**Which biaxial strain in the (001) plane gives Al8CuRuMo2 (Pmm2) the wanted in-plane stress**

This search looks for the biaxial strain in the (001) plane that gives Al8CuRuMo2 (Pmm2) an in-plane stress of 3.259 GPa, within 0.600 GPa. Each run is a calculation with r2SCAN in VASP. Runs were possible at a fixed set of values, namely -2, -1, +1 and +2 %.

We start at +2 %. The result is 5.680 GPa. So far the value is too high. Physics tells us that more stretching needs more tensile stress. That points the search toward -1 %. The run there gives -3.404 GPa. By a linear estimate, the target lies near +1.2 %. The next run uses the closest setting, +1 %. It returns 3.021 GPa. That is within the tolerance, so the search ends here.